I want to know at what biaxial strain in the (001) plane the minimum direct gap of Al2InN3 (Cmc2_1) comes to 3.096 eV, within 0.030 eV, and I determine this from HSE06@PBE calculations run in GPAW 26.7.0. The crystal structures were relaxed beforehand with PBE. I can run the calculation at -1.5, 0, +1.5 and +3 % and at no other setting.

Starting point: 0 %, with a result of 3.314 eV. The value is above the target. With only one point I cannot tell which way to move, so I ran a second calculation at +3 %, which gives 2.884 eV.

The straight line through the last two results meets the target at about +1.5 %. At +1.5 %, the closest setting, the result is 3.097 eV. This value is acceptable, and I stopped the search.